Target density of Al2Ga4AsP5 (Cm): determination of the biaxial strain in the (001) plane

Calculations with PBEsol in VASP determine the biaxial strain in the (001) plane at which the density of Al2Ga4AsP5 (Cm) comes to 3.73 g/cm³, within 0.01 g/cm³. Runs can be performed at -2, -1, 0, +1 and +2 % and at no other setting.

The first run, at 0 %, gives 3.78 g/cm³.

So far the value is too high, and stretching a crystal usually lowers its density. This points to +1 %, which gives 3.73 g/cm³. The result is within the tolerance, so the search stops here, after two runs.